**GaSb (zinc blende) and biaxial strain in the (001) plane: a step-by-step search for a wanted maximum zone-centre phonon frequency without LO shift**

Here we search for the biaxial strain in the (001) plane that brings the maximum zone-centre phonon frequency without LO shift of GaSb (zinc blende) to 210.8 cm⁻¹, to within 0.4 cm⁻¹. Each trial is a calculation with PBE in CP2K 2026.2. Only 0, +1, +2 and +3 % are available as settings for the runs, and any answer must be chosen from among them.

A first run at 0 % gives us 214.9 cm⁻¹. Since the first run sat at the edge of the available settings and its value was too high, all remaining candidates lie on one side. Of these, +1 % comes next, and it gives 210.8 cm⁻¹. The result lies within the tolerance, which means the search is finished. Reaching 210.8 cm⁻¹ took two runs.